The aim is to find the pressure at which the minimum direct gap of Mg2SiO4 (Pnma) equals 5.00 eV to within 0.01 eV. Calculations were performed with PBE in CP2K. Atomic positions and cell parameters were taken from earlier relaxations with PBEsol. Calculations are available only at 0, 1.5, 3, 4.5 and 6 GPa.

The search starts at 0 GPa, with a result of 4.78 eV. An end setting was used first and its value is too low. Only one side is left to search, and 1.5 GPa comes next, with 4.85 eV. The last two results, connected by a straight line, meet the target at about 4.7 GPa. At 4.5 GPa, the closest available setting, the result is 5.00 eV. This value lies within the tolerance of the target, and the search stops here.